### Which value of the pressure gives Ni2PtSi2Ge (Pmm2) the required mean nearest-neighbour distance

Let us find the pressure at which Ni2PtSi2Ge (Pmm2) reaches a mean nearest-neighbour distance of 2.302 Å, to within 0.002 Å. We try settings one at a time, calculating each with VASP at the PBEsol level. For this exercise, a calculation can be done at 0, 4, 8 and 16 GPa, but not in between or beyond these values.

At 0 GPa, the first calculation gives 2.321 Å.

With the result too high, we use a piece of physics: pressure usually brings the atoms closer together. That puts the next setting at 4 GPa, and the calculation gives 2.311 Å.

Using a linear estimate through the last two points gives about 7.6 GPa. The nearest setting is 8 GPa, and there the value is 2.301 Å.

The result falls within the tolerance, so the search is finished after three runs.